Finding the isotropic strain that gives BN (wurtzite) a chosen band gap

The aim here is a band gap of 5.33 eV for BN (wurtzite), to within 0.01 eV, by adjusting the isotropic strain. Each trial is a calculation with PBE in the unnamed code. The calculations can only be carried out at a fixed set of settings, namely 0, +0.6, +1.2, +1.8, +2.4 and +3 %.

The first run, at 0 %, gives 5.23 eV. The first run already used a setting at one end of the available range, and its result came out too low. That leaves only settings on one side to try, so the next run uses +0.6 %. It gives 5.26 eV. A straight line through the last two runs reaches the target at about +2.00 %. The nearest available setting is +1.8 %, which gives 5.33 eV. This result is within the tolerance, which brings the search to an end.

Here are the same runs again, set out in a table in the sequence in which they were done.

| strain (%) | band gap (eV) |
|---|---|
| 0 | 5.23 |
| 0.6 | 5.26 |
| 1.8 | 5.33 |